The goal is to find, among 11 crystals of space group I4/mmm, a crystal with a Debye temperature of 630.88 K. A deviation of 20.00 K is accepted. The Debye temperature of each candidate is computed separately with PBEsol in the unnamed code.

Earlier calculations provide one volume per atom per candidate. The table lists these values.

| candidate | volume per atom (Å³) |
|---|---|
| CsK3I2Cl2 | 40.5 |
| Co2NiPt5 | 13.5 |
| Pb8Te4Se3S | 30.7 |
| Cd5Te4Se | 26.1 |
| Sr2SiO4 | 11.9 |
| LaC2 | 16.5 |
| NiCu2Ru | 11.8 |
| Ba3Bi2O6 | 19.0 |
| Fe2NiPt5 | 13.8 |
| Ru8W | 13.6 |
| Zr3HfN4 | 11.7 |

For crystals of space group I4/mmm, earlier results link the volume per atom and the Debye temperature. Where the volume per atom is larger, the Debye temperature is mostly lower. This guides the selection.

1. We start with Co2NiPt5. The calculation gives 362.78 K.
2. The value is below the target. The next candidate needs a smaller volume per atom. NiCu2Ru has 11.8 Å³ and gives 377.94 K.
3. Too low, so we move to a smaller volume per atom. The candidate is Zr3HfN4, at 11.7 Å³. The calculation yields 617.96 K.

This crystal fulfils the target of 630.88 K. The search is complete.